Screening of films with (11-20) faces that contain phosphorus for a chosen ionisation energy

Among 9 films with (11-20) faces that contain phosphorus, one with an ionisation energy of 5.59 eV is sought. The tolerance is 0.08 eV. Calculations use r2SCAN in VASP 6.6.1 and cover one candidate per run. The mean nearest-neighbour distance of each candidate is known from earlier calculations. The values are listed below.

```json
[
  {"candidate": "AlGaPN(11-20)", "crystal structure": "P3m1", "film": "3.5 Å", "mean nearest-neighbour distance (Å)": 1.92},
  {"candidate": "GaInP2(11-20)", "crystal structure": "R3m", "film": "8.0 Å", "mean nearest-neighbour distance (Å)": 2.39},
  {"candidate": "ZnIn4P4S(11-20)", "crystal structure": "R3m", "film": "6.2 Å", "mean nearest-neighbour distance (Å)": 2.45},
  {"candidate": "AlP(11-20)", "crystal structure": "wurtzite", "film": "3.9 Å", "mean nearest-neighbour distance (Å)": 2.29},
  {"candidate": "InP(11-20)", "crystal structure": "wurtzite", "film": "8.4 Å", "mean nearest-neighbour distance (Å)": 2.52},
  {"candidate": "Al5SbAs3P(11-20)", "crystal structure": "R3m", "film": "4.0 Å", "mean nearest-neighbour distance (Å)": 2.38},
  {"candidate": "Al2GaIn2P5(11-20)", "crystal structure": "R3m", "film": "8.0 Å", "mean nearest-neighbour distance (Å)": 2.37},
  {"candidate": "SrZn2P2(11-20)", "crystal structure": "P-3m1", "film": "8.1 Å", "mean nearest-neighbour distance (Å)": 2.51},
  {"candidate": "Ba2PCl(11-20)", "crystal structure": "R-3m", "film": "6.9 Å", "mean nearest-neighbour distance (Å)": 3.11}
]
```

Among films with (11-20) faces that contain phosphorus, a larger mean nearest-neighbour distance mostly goes with a lower ionisation energy. Earlier results show this. The search uses it as a guide.

1. The first candidate is AlP(11-20). Its ionisation energy comes out as 6.21 eV.
2. The value lies above the target. So the next candidate should have a larger mean nearest-neighbour distance. ZnIn4P4S(11-20) is chosen, at 2.45 Å. Its result is 5.46 eV.
3. The target should lie near a mean nearest-neighbour distance of 2.42 Å, by a straight line through the last two results. GaInP2(11-20) has 2.39 Å, the nearest value left. The calculation gives 5.54 eV.

This is the crystal looked for. The search concludes.